## Looking through crystals of three elements for a target elastic constant C13

The question was which of 13 crystals of three elements comes to an elastic constant C13 of 55.0 GPa, within 3.0 GPa. I calculated the elastic constant C13 one candidate at a time with optB88-vdW in SIESTA. Each candidate's mean nearest-neighbour distance was already available from earlier calculations, and the table below lists them.

| candidate | structure | mean nearest-neighbour distance (Å) |
|---|---|---|
| BaSrF4 | R-3m | 2.53 |
| NaNbO2 | P6_3/mmc | 2.21 |
| HfGeN2 | P4/mmm | 2.30 |
| HfSeS | P-3m1 | 2.63 |
| PdPtS2 | R3m | 2.35 |
| Sc4GeTe7 | P-3m1 | 2.91 |
| Rb2Sn2O5 | P4/mmm | 2.26 |
| AlBP2 | R3m | 2.11 |
| RbZnCl3 | P6_3/mmc | 2.69 |
| CdHgS2 | P3m1 | 2.59 |
| ZrSeS | P3m1 | 2.62 |
| Y2PN | P4/mmm | 2.66 |
| Y2InN3 | P-3m1 | 2.41 |

In earlier results for crystals of three elements, the ones with a larger mean nearest-neighbour distance mostly have a lower elastic constant C13, so I picked candidates with that in mind.

The search began with Y2InN3, at 79.7 GPa.

Being too high, the result pointed to a crystal with a larger mean nearest-neighbour distance. That was ZrSeS, at 2.62 Å, with a result of 11.0 GPa.

A linear estimate from the last two results gives a mean nearest-neighbour distance of roughly 2.49 Å, so I took BaSrF4, the nearest of those left at 2.53 Å, and got 56.0 GPa.

That makes this crystal the one being looked for, and the search stops here.